# Identifying a crystal with a specified surface energy among films with (11-20) faces

Calculations with LDA in VASP were used to find which of 12 films with (11-20) faces has a surface energy of 3.44 J/m², within 0.10 J/m². We calculated one candidate at a time. Previous calculations give the mean nearest-neighbour distance of all candidates. They are summarised in the table that follows.

```
candidate,crystal structure,film,mean nearest-neighbour distance (Å)
SbAs(11-20),R3m,10.1 Å,2.63
HfNbCN(11-20),R3m,7.9 Å,2.10
MgAl2(11-20),P-3m1,7.4 Å,2.79
MnTe(11-20),NiAs type,4.0 Å,2.55
ZnPd(11-20),R-3m,7.1 Å,2.53
TaNbN2(11-20),P-6m2,7.3 Å,2.12
Al3GaAsP3(11-20),R3m,3.9 Å,2.29
ZnSiN2(11-20),R3m,4.5 Å,1.73
Zn5TeSe4(11-20),R3m,8.0 Å,2.39
NaFeO2(11-20),R-3m,5.7 Å,1.95
La2NiSi3(11-20),P-6m2,6.0 Å,2.52
Co2NiSi6(11-20),P-3m1,7.5 Å,2.27
```

The search is guided by a trend seen in earlier results for films with (11-20) faces. In these, a larger mean nearest-neighbour distance is mostly accompanied by a lower surface energy. The first calculation, for MgAl2(11-20), gave 0.94 J/m². With the result below the target, we turned to HfNbCN(11-20), whose mean nearest-neighbour distance of 2.10 Å is smaller. It yielded 3.44 J/m². It is therefore the crystal that was looked for. The search required two runs.